The workflow varies the biaxial strain in the (0001) plane for Pd2TeSe (P-6m2). It stops when the calculated minimum optical phonon frequency is within 1 cm⁻¹ of 89 cm⁻¹. All runs use PBE in CP2K. Calculations are restricted to the settings -2, -1, 0, +1 and +2 %.

The starting setting is +1 %. The calculated value there is 72 cm⁻¹.

Since the value is too low, the setting has to change. Which way to change it is unknown after one run. The run at +2 % gives 65 cm⁻¹.

The last two results define a straight line. This line meets the target at about -1.4 %. The next run uses the nearest setting, -1 %, and gives 84 cm⁻¹.

The linear estimate through the two latest points is -1.8 %. Rounded to an available setting, this is -2 %. The calculation there gives 89 cm⁻¹.

This meets the tolerance. The workflow ends the search.